**Finding the pressure that gives Na (bcc) a chosen product of resistivity and mean free path**

We look for the pressure at which Na (bcc) has a product of resistivity and mean free path of 11.389 ×10⁻¹⁶ Ω m², within 0.100 ×10⁻¹⁶ Ω m², using WC in Elk 10.4.9. The structures used here come from an earlier relaxation with PBE. Only the settings 0, 2, 4 and 6 GPa are available for runs.

The search begins with a run at 0 GPa, which gives 14.250 ×10⁻¹⁶ Ω m². An extreme setting was used first, and the result was too high. The remaining candidates all lie on one side of it. Next is 2 GPa, with a result of 12.525 ×10⁻¹⁶ Ω m². A straight line through the last two runs reaches the target at about 3.3 GPa. The nearest available setting is 4 GPa, which gives 11.674 ×10⁻¹⁶ Ω m². Still short of the target, so we move on to 6 GPa, which gives 11.081 ×10⁻¹⁶ Ω m². The search stops without a setting that hits 11.389 ×10⁻¹⁶ Ω m² within the tolerance. The results for the neighbouring settings 4 GPa and 6 GPa bracket the target, and 4 GPa is the closer of the two, at 11.674 ×10⁻¹⁶ Ω m². A linear estimate places the target at roughly 5.0 GPa.